Finding the biaxial strain in the (0001) plane at which GaN (wurtzite) reaches a target mean nearest-neighbour distance

The goal is to find the biaxial strain in the (0001) plane that brings the mean nearest-neighbour distance of GaN (wurtzite) to 1.9780 Å, with a tolerance of 0.0007 Å. Each run is a PBE calculation in VASP 6.6.1. You can only run the calculation at the following settings: 0, +1, +2 and +3 %.

Our first run is at 0 %. The result is 1.9677 Å. So far the value is too low. Since stretching a crystal usually moves its atoms apart, the next run uses +1 %, which gives 1.9784 Å.

This is within the tolerance, so the search ends here. By interpolation, the setting for exactly 1.9780 Å is about +0.96 %.